The question is which biaxial strain in the (001) plane brings the density of LaSb (rock salt) to 6.11 g/cm³, with a tolerance of 0.02 g/cm³. It is answered with r2SCAN calculations in the unnamed code. Results can be obtained for -3, -2, -1 and 0 %, and for no setting in between or beyond.

At −1 %, the first calculation gives 6.23 g/cm³.

The next run uses 0 % and gives 6.12 g/cm³. It was chosen because the value so far is too high and stretching a crystal usually lowers its density.

This is within the tolerance, and the search ends here.